Selection of a crystal with a target mean nearest-neighbour distance from crystals that contain hafnium

Which of 12 crystals that contain hafnium has a mean nearest-neighbour distance of 2.161 Å, within 0.030 Å? The candidates are calculated one by one with PBEsol in VASP.

The table below lists the candidates together with their mean atomic masses, which are already known.

| candidate | structure | mean atomic mass (u) |
|---|---|---|
| ZrHf2WSi4 | Pmm2 | 93.05 |
| Hf2TiMoO8 | Cm | 52.40 |
| Hf2ZnHgO6 | R3 | 71.89 |
| ZrHfTi2O8 | Amm2 | 41.12 |
| ZrHfPt2Ge2 | P-4m2 | 134.19 |
| ZrHfTi2Nb2N6 | P3m1 | 52.94 |
| Hf3PbO8 | Immm | 72.56 |
| ZrHfTi2Si4 | Pm | 59.72 |
| Hf2Ni3Si4 | Cmce | 71.71 |
| HfNb3O8 | C222 | 48.77 |
| Mg2HfTiO6 | P4/mmm | 37.10 |
| ZrHf2TiN4 | Cm | 69.01 |

For crystals that contain hafnium, earlier results indicate that the mean nearest-neighbour distance is mostly larger where the mean atomic mass is higher. The choice of the next candidate follows this. A first calculation for HfNb3O8 yields 2.011 Å. With the value too low, ZrHfTi2Si4 is chosen next for its higher mean atomic mass of 59.72 u. Its result is 2.519 Å. A straight line through the last two results puts the target at a mean atomic mass of about 52.00 u. Hf2TiMoO8 comes nearest among those left, at 52.40 u. It gives 1.926 Å. A straight line through the last two results puts the target at a mean atomic mass of about 55.30 u. Of those left, ZrHfTi2Nb2N6 comes nearest (52.94 u), and it gives 2.168 Å. This crystal is therefore the one sought, and the search ends.